For BN (zinc blende), the thickness of a film with (110) faces is sought at which its band gap comes to 2.381 eV, within 0.010 eV, by means of PBEsol calculations performed with VASP. Calculations are available only at 3.8, 7.6, 11.5 and 15.3 Å, so the answer can be given only in terms of these settings.

Starting at 15.3 Å, the first run returns 2.430 eV. With the first run at one end of the range producing a value that was too high, only settings lying on one side were left to examine. Of these, 7.6 Å came next, and the result was 2.353 eV.

The results at 7.6 Å and 15.3 Å bracket the target, and the next run accordingly uses 11.5 Å, which lies between them. It yields 2.387 eV. No further calculation is required, as this result already lies within the tolerance.

The complete sequence of runs set out above is given in the table below, from the first calculation to the last.

| thickness (Å) | band gap (eV) |
|---|---|
| 15.3 | 2.430 |
| 7.6 | 2.353 |
| 11.5 | 2.387 |